## Finding a crystal with a chosen effective electron mass among crystals that contain gallium

The task is to find, among 8 crystals that contain gallium, a crystal with an effective electron mass of 0.25 mₑ, to within 0.01 mₑ. Each candidate is calculated separately with PBEsol in CP2K. The band gap of each candidate has been calculated before. These results are collected below.

```
candidate	structure	band gap (eV)
GaAsO4	P3_121	3.073
Ga3AlAs4	Pmm2	0.542
Al5GaAs6	Pmm2	1.385
GaIn3P4	Amm2	0.430
GaInO3	R-3	1.411
GaF3	R-3c	4.727
GaInO3	R32	1.345
AlGa3In6P10	C2	0.852
```

Earlier results for crystals that contain gallium show that those with a larger band gap mostly have a larger effective electron mass. We use this to guide the choice.

We start the search with Al5GaAs6 and obtain 0.10 mₑ. The result falls short of the target. So we look for a larger band gap and take GaAsO4, with 3.073 eV. Its result is 0.42 mₑ. We are above the target, so the next crystal should have a smaller band gap. GaInO3 (R-3) fits, with 1.411 eV, and gives 0.16 mₑ. In all, three runs were made, and none produced the crystal we were after. The rule that steered the search, read together with these results, places the wanted band gap between 1.411 eV and 3.073 eV. No untried candidate has a value there. The closest was GaInO3 (R-3), at 0.16 mₑ.